Which biaxial strain in the (001) plane brings the density of Hf2NiCu (Amm2) to 12.337 g/cm³, within 0.010 g/cm³? PBEsol calculations in VASP give the answer. The only available settings are -1, -0.5, 0, +0.5 and +1 %.

Starting at 0 % gives 12.392 g/cm³.

Stretching a crystal usually lowers its density. With the current value too high, the next setting is +1 %, which yields 12.276 g/cm³.

A straight line through the two latest runs hits the target at about +0.47 %. At +0.5 %, the nearest available setting, the result is 12.333 g/cm³.

The result is within tolerance, which ends the search after three runs.

For reference, here are all runs described above, in the order they were made:

```
strain (%)	density (g/cm³)
0	12.392
1	12.276
0.5	12.333
```